Locating a chosen maximum zone-centre phonon frequency without LO shift within crystals of four elements

To find which of 12 crystals of four elements has a maximum zone-centre phonon frequency without LO shift of 542 cm⁻¹ within 20 cm⁻¹, I calculated the candidates one by one with SevenNet-0 in SevenNet 0.13.0. The table below gives the volume per atom of every candidate, taken from earlier calculations.

| candidate | structure | volume per atom (Å³) |
|---|---|---|
| Y2TaP3O | Immm | 20.255 |
| LaLuAl2O6 | I-42m | 10.576 |
| LaSc2BiO6 | R32 | 13.562 |
| TiGeN2O | Cc | 15.831 |
| EuZn2AsP | P3m1 | 21.030 |
| SrTi2SnO6 | P4/mmm | 12.305 |
| BaHf2PbO6 | Pmm2 | 14.734 |
| Co2W2CS | Pmn2_1 | 11.667 |
| TiNbMoN3 | P3m1 | 10.297 |
| ScGa2InS6 | R3 | 20.344 |
| BaLaMn2Sb4 | I4mm | 28.823 |
| Hf2TaVO8 | Cmm2 | 12.192 |

Among crystals of four elements, a larger volume per atom has mostly gone with a lower maximum zone-centre phonon frequency without LO shift in earlier results, and I chose candidates accordingly.

The first candidate is BaLaMn2Sb4, whose maximum zone-centre phonon frequency without LO shift comes out as 155 cm⁻¹.

To raise the result, I turned to Y2TaP3O, which has a smaller volume per atom of 20.255 Å³. Its result is 556 cm⁻¹.

With this result, the crystal meets the target value 542 cm⁻¹, and no further candidates were needed.